Matching a required bulk modulus within a set of crystals of space group Cmc2_1 that contain oxygen

Among 10 crystals of space group Cmc2_1 that contain oxygen, a crystal with a bulk modulus of 100.0 GPa (tolerance 4.0 GPa) was sought. Each candidate was calculated in turn with PBEsol in VASP.

Previously calculated formation energies of the candidates are listed below.

```
candidate  formation energy (eV/atom)
Li2SnO3                       −1.8419
Ge2N2O                        −0.6709
Al2O3                         −3.0138
Li2SiO3                       −2.6164
Si2P2O                        −0.8129
MgZrTiO5                      −3.2062
Cu2SiO3                       −1.5111
Li2PbO3                       −1.4641
Si2N2O                        −1.7712
Si2As2O                       −0.6932
```

The choice was guided by earlier results for crystals of space group Cmc2_1 that contain oxygen, among which a higher formation energy mostly went with a lower bulk modulus. Run one was done for Li2PbO3 and gave 57.4 GPa. The value was below the target. Li2SiO3 followed, with a lower formation energy of −2.6164 eV/atom, and yielded 79.4 GPa. To bring the value up, a lower formation energy was needed. Al2O3, at −3.0138 eV/atom, was calculated and returned 87.4 GPa. Since the value fell short of the target, MgZrTiO5 was chosen for its lower formation energy of −3.2062 eV/atom. The result was 158.3 GPa. The search ended without a match. Based on the results so far and the rule that guided the search, the wanted crystal was expected to have a formation energy between −3.2062 eV/atom and −3.0138 eV/atom, but none of the untried candidates fell in that range. The closest result was that of Al2O3, at 87.4 GPa.